LaGa2 (P6/mmm): finding the biaxial strain in the (0001) plane that gives the wanted in-plane stress

This report tracks a search: we vary the biaxial strain in the (0001) plane for LaGa2 (P6/mmm) until its in-plane stress reaches -3.004 GPa within 0.300 GPa, calculating with PBEsol in SIESTA. At present the workflow accepts just the settings -1.5, -0.75, +0.75 and +1.5 %.

At +0.75 %, the first calculation yields 1.398 GPa.

The result so far is too high. Since more stretching needs more tensile stress, the search moves to -1.5 %, which gives -2.910 GPa. This falls within the tolerance, which completes the search in two runs.